InS (single layer): mean nearest-neighbour distance controlled by strain along the line at right angles to a shortest lattice vector under uniaxial stress

At which strain along the line at right angles to a shortest lattice vector under uniaxial stress does InS (single layer) attain a mean nearest-neighbour distance of 2.5514 Å, to within 0.0005 Å? This was determined from PBE calculations performed with VASP 6.6.1. Calculations are available only at the following settings: -1.5, -0.75, 0, +0.75 and +1.5 %.

The first setting, +1.5 %, gives a value of 2.5537 Å.

It is known that stretching a crystal usually moves its atoms apart. As the value so far was too high, the search moved to +0.75 %, where the result was 2.5524 Å.

A linear estimate from the last two results places the target near +0.17 %. At the closest available setting, 0 %, we obtain 2.5511 Å.

The tolerance is thus satisfied, and the search terminates after three runs.